We want the biaxial strain in the (10-10) plane at which the maximum zone-centre phonon frequency without LO shift of Al2PN (P3m1) comes to 654 cm⁻¹, give or take 2 cm⁻¹. Calculations with MACE-MPA-0 in MACE 0.3.16 should tell us. We can run the calculations at -2.25, -1.5, -0.75 and 0 % and at no other settings.

We start at 0 % and get 642 cm⁻¹. The starting run used an end-of-range setting, and the result undershot. Only one side is left to try, so -1.5 % comes next, with a result of 664 cm⁻¹. A straight line through the last two runs reaches the target at about -0.82 %. The nearest available setting is -0.75 %, which gives 653 cm⁻¹. That result is within the tolerance, which wraps up the search after three runs.